Calculations with SevenNet-0 in SevenNet were used to find the biaxial strain in the (001) plane giving Ge2Se3S (C2) a mean nearest-neighbour distance of 2.3433 Å, within 0.0003 Å. Only the settings -2.4, -1.2, 0, +1.2 and +2.4 % were available for the runs.

The run at 0 % came first and gave 2.3405 Å. So far the value had been too low. It is known that stretching a crystal usually moves its atoms apart. On that basis +2.4 % was chosen next, and it gave 2.3442 Å. The target lay between the results at 0 % and +2.4 %, so the next run was made at +1.2 %, between the two. It gave 2.3426 Å. Between the neighbouring settings +1.2 % and +2.4 % the result passed through 2.3433 Å, but no available setting came within the tolerance. The closest result, 2.3426 Å, came from +1.2 %. A linear estimate put the crossing at about +1.7 %.